The question here is at which strain along [001] under uniaxial stress the density of NiPdGe2 (Pmn2_1) reaches 8.686 g/cm³, within 0.005 g/cm³. We answer it with calculations using PET-MAD-S 1.6 in UPET 0.3.1. Results can be looked up for the settings -1, 0, +1 and +2 %, but not for any intermediate setting.

We start at 0 %, which gives 8.696 g/cm³. Given that the value is too high and that stretching a crystal usually lowers its density, the appropriate next setting is +1 %. It yields 8.671 g/cm³. No setting reaches the target. The neighbouring settings 0 % and +1 % give results on either side of 8.686 g/cm³, but neither is within the tolerance. The closer one is 0 %, with 8.696 g/cm³. A straight line between the two results reaches 8.686 g/cm³ at about +0.4 %.